# The volume per atom of crystals of space group P6/mmm: a search for a given value

Which of 10 crystals of space group P6/mmm has a volume per atom of 21.393 Å³, within 0.300 Å³, is examined here with PET-OMat-S in UPET 0.3.1, the volume per atom being calculated for one candidate at a time. Known values of the mean atomic mass for the candidates are collected in the following table.

| candidate | mean atomic mass (u) |
|---|---|
| MgCo6Si6 | 42 |
| CaCu5 | 60 |
| CuSn | 91 |
| HfMn6Ga6 | 71 |
| LiCu2 | 45 |
| MgCo6Sn6 | 84 |
| LaCo5 | 72 |
| TiFe6Ge6 | 63 |
| MgCo6Ge6 | 63 |
| RhPb | 155 |

For crystals of space group P6/mmm, it is known from earlier results that the volume per atom is mostly larger where the mean atomic mass is higher. This relation served as a guide in the search.

The search is begun with LiCu2, giving 12.659 Å³.

The value is too low, and CuSn, having a higher mean atomic mass of 91 u, is therefore examined. It gives 19.698 Å³.

The result lies below the target. Accordingly, RhPb, whose mean atomic mass of 155 u is higher, is calculated next and gives 21.554 Å³.

This crystal meets the target within the tolerance and is thus the one being looked for.